Picking out one of the crystals that contain oxygen by its band gap

The goal is a band gap of 7.8 eV, with a tolerance of 0.2 eV, among 10 crystals that contain oxygen. We work through them one by one with PBE0 calculations in the unnamed code. Here's the mean atomic mass of each candidate, known before we start.

\begin{tabular}{lr}
\hline
candidate & mean atomic mass (u) \\
\hline
SrO (CsCl type) & 52 \\
SiO2 (I4/mmm) & 20 \\
ZnO (wurtzite) & 41 \\
SnO (rock salt) & 67 \\
BaSnO3 (cubic perovskite) & 61 \\
ZrO2 (Pca2\_1) & 41 \\
CuO (Cc) & 40 \\
CaO (rock salt) & 28 \\
BaTiO3 (R3m) & 47 \\
Li2O (antifluorite) & 10 \\
\hline
\end{tabular}

Earlier results for crystals that contain oxygen show that those with a higher mean atomic mass mostly have a smaller band gap. That gives us a way to choose the next candidate.

We start with ZrO2, and its band gap comes out at 6.3 eV.

Since that's too low, we look for a lower mean atomic mass. For CaO the mean atomic mass is 28 u, and the result is 6.0 eV.

Against what the rule of thumb suggests, CaO takes us further from the target, which shows the mean atomic mass isn't the whole story. We're under the target, so the next candidate should have a lower mean atomic mass. SiO2 has 20 u, and it comes out at 7.9 eV.

That is within the tolerance, so this crystal is the one we were looking for, found after three runs.